The question is at which biaxial strain in the (100) plane the mean nearest-neighbour distance of CoNiSiGe (P2_1) reaches 2.3341 Å, within 0.0004 Å. Calculations with PBEsol in VASP answer it. Only the settings -1.5, -1, -0.5 and 0 % are available for runs.

A first calculation at 0 % yields 2.3352 Å. The result up to now is too high. The relevant fact is that stretching a crystal usually moves its atoms apart. This points toward -1 %. At -1 % the value is 2.3320 Å.

Drawing a straight line through the last two results gives about -0.34 %. The closest setting available is -0.5 %. It yields 2.3341 Å. This meets the target. The answer is -0.5 %, with a value of 2.3341 Å. The search took three runs.